### Screening of crystals with the half-Heusler structure for a target minimum optical phonon frequency

It is to be found which of 12 crystals with the half-Heusler structure reaches a minimum optical phonon frequency of 189.3 cm⁻¹ to within 5.0 cm⁻¹. For this, PBEsol calculations in Quantum ESPRESSO 7.5 are run on one candidate at a time. The following table lists the volume per atom of the candidates, taken from earlier calculations.

| candidate | volume per atom (Å³) |
|---|---|
| TaIrSi | 17.07 |
| HfNiSi | 15.74 |
| MgAgSb | 22.61 |
| MgPtSb | 20.58 |
| LaPtSb | 25.76 |
| NbTlPt | 20.31 |
| TiAlAu | 18.32 |
| ZrPtSi | 18.61 |
| BaSrSn | 44.59 |
| ZrRuTe | 20.39 |
| HfInAu | 21.76 |
| ScRhS | 16.67 |

In choosing candidates, use is made of earlier results for crystals with the half-Heusler structure, in which a lower minimum optical phonon frequency was mostly found where the volume per atom was larger. A first calculation was made for NbTlPt, giving 149.1 cm⁻¹. Since the result was too low, ScRhS was chosen next for its smaller volume per atom of 16.67 Å³. A value of 191.8 cm⁻¹ was obtained. Since this crystal meets the target, it is taken as the result of the search, which required two runs.